Here the question is which of 10 crystals of space group P4/nmm that contain palladium reaches a density of 8.4 g/cm³, give or take 0.2 g/cm³. The density is computed for one candidate at a time, with PBEsol in Quantum ESPRESSO.

The mean atomic mass of each candidate is already known and is listed below.

```
candidate  mean atomic mass (u)
PdIrGe                   123.76
TaPdGe                   120.00
VPdSi                     61.82
TiPd                      77.14
LaPd2Sb2                 119.05
TiPdSi                    60.79
PdRu                     103.75
HfPdSiP                   85.99
SrPd2As2                  90.06
PdSiGe                    69.05
```

We can use a trend from earlier results for crystals of space group P4/nmm that contain palladium: those with a higher mean atomic mass mostly show a higher density.

PdSiGe is the first candidate. Its result is 7.1 g/cm³.

Since the result is below the target, the next candidate should have a higher mean atomic mass. We choose TiPd (77.14 u), which gives 8.4 g/cm³.

This crystal therefore meets the target of 8.4 g/cm³, and the search is complete.